At which pressure does the density of HgSiN2 (P3m1) come to 8.58 g/cm³, within 0.03 g/cm³? We answer this with calculations using PBE in the unnamed plane-wave code. The setup permits runs at 0, 2.5, 5, 7.5 and 10 GPa. No intermediate or further settings enter the calculation.

The first run, at 0 GPa, gives 8.41 g/cm³. The current value is too low. Since pressure raises the density, the search moves to 5 GPa, which gives 8.70 g/cm³. From a linear estimate through the last two points, the target lies at about 2.9 GPa. At the nearest setting, 2.5 GPa, we find 8.56 g/cm³. The value falls within the tolerance. We stop the search.